Goal: find, among 9 crystals of the Cu3Au type, a crystal whose minimum optical phonon frequency is within 1.00 cm⁻¹ of 90.60 cm⁻¹. The minimum optical phonon frequency of each candidate is calculated separately with r2SCAN in the unnamed plane-wave code. Earlier calculations give the volume per atom of each candidate, listed below.

| candidate | volume per atom (Å³) |
|---|---|
| ThPt3 | 18.747 |
| GaPt3 | 14.918 |
| InCd3 | 22.761 |
| AlPt3 | 14.707 |
| NiMo3 | 14.277 |
| LiGa3 | 16.008 |
| Fe3Pt | 13.127 |
| ThRh3 | 17.265 |
| Zr3Ag | 21.276 |

Earlier results show a trend for crystals of the Cu3Au type. Those whose volume per atom is larger mostly have a lower minimum optical phonon frequency, and this guides the selection.

First, ThRh3 is calculated. Its minimum optical phonon frequency is 108.17 cm⁻¹.

The result exceeds the target. Moving to a larger volume per atom, we take ThPt3 (18.747 Å³), which gives 91.20 cm⁻¹.

This value matches the target of 90.60 cm⁻¹ within the tolerance, so the search ends with this crystal.